## Search over biaxial strain in the (0001) plane for a target strain normal to the plane in HfNb2VC4 (R3m)

This section determines the biaxial strain in the (0001) plane at which HfNb2VC4 (R3m) has a strain normal to the plane of 0.352 %, within 0.070 %, using PBE in VASP 6.6.1. At present, runs can be set up at -1, -0.5, +0.5 and +1 % only.

At -1 %, the first run gives 0.659 %. Because a crystal that is stretched in a plane usually gets thinner across it, a value that is too high calls for a move toward +0.5 %. The run there gives -0.331 %. According to a straight line through the last two runs, about -0.53 % should meet the target. The run at -0.5 %, the closest setting, gives 0.329 %. That is close enough to 0.352 %, so the search stops after three runs.